To locate the share of Al replaced by Ga giving a band gap of 2.34 eV (within 0.03 eV) for Al2AsP (Pmc2_1), a series of LAK calculations was run in VASP. Before the properties were calculated, each structure had been relaxed at the PBEsol level. The grid of settings comprised 0, 25, 50, 75 and 100 % only.

Starting at 75 %, we obtained 1.77 eV. Since the value was below the target and one run gave no indication of direction, a second calculation was performed at 50 %, yielding 1.82 eV.

The target had not yet been reached, although the last step went the right way, so the next run was made at 25 %, with the result 2.19 eV. The change was in the right direction but insufficient. Continuing to 0 % gave 2.34 eV. The value was within the tolerance, and the search was complete after four runs.